Using PET-MAD-S 1.6 in UPET 0.3.1, we look for the pressure at which MgZn2SeS2 (P3m1) reaches a density of 3.874 g/cm³, allowing a deviation of 0.010 g/cm³. Runs exist for 0, 1, 2, 3 and 4 GPa and for no other settings, so the question has to be answered on this grid.

At 0 GPa, the starting point, the result is 3.809 g/cm³.

As pressure raises the density, and the present value is too low, the search moves towards 2 GPa. With this setting we obtain 3.923 g/cm³.

Drawing a straight line through the last two results, we expect the target near 1.1 GPa. We run the closest available setting, 1 GPa, and obtain 3.867 g/cm³.

This meets the target. The setting sought is 1 GPa, with 3.867 g/cm³, found after three runs.